We ask at which share of Se replaced by S the density of Al2GaInSe6 (Pm) reaches 3.14 g/cm³, within 0.07 g/cm³, and answer this with calculations using PBEsol in GPAW. Runs are available at 0, 16.7, 66.7, 83.3 and 100 % and at no other settings.

Starting at 16.7 %, we find 4.37 g/cm³. The first value is too high, but the way down is not yet clear. A run at 0 % gives 4.58 g/cm³. Going the wrong way with the last step, we try 83.3 % on the other side instead and find 3.39 g/cm³. The last step goes the right way but not far enough, so the next run moves further, to 100 %, and gives 3.14 g/cm³. This value, 3.14 g/cm³ at 100 %, meets the target, and the search stops.

The table below lists every run described above, in the order in which it was made.

| share replaced (%) | density (g/cm³) |
|---|---|
| 16.7 | 4.37 |
| 0 | 4.58 |
| 83.3 | 3.39 |
| 100 | 3.14 |